For ReMo2Se3S3 (single layer), we look for the biaxial strain in its plane at which the density of states near the Fermi level comes to 0.509 states/eV per atom within 0.005 states/eV per atom. All runs use PW91 and are done in GPAW. We took structures that had already been relaxed with PBE. Runs can be done at -2, -1, 0, +1 and +2 %, but not at any setting in between or beyond.

A first calculation at -1 % yields 0.467 states/eV per atom. That is too low, and one run does not show which way to go, so a second run is made at -2 %. It gives 0.512 states/eV per atom. That is close enough to the target of 0.509 states/eV per atom, so the search ends after two runs.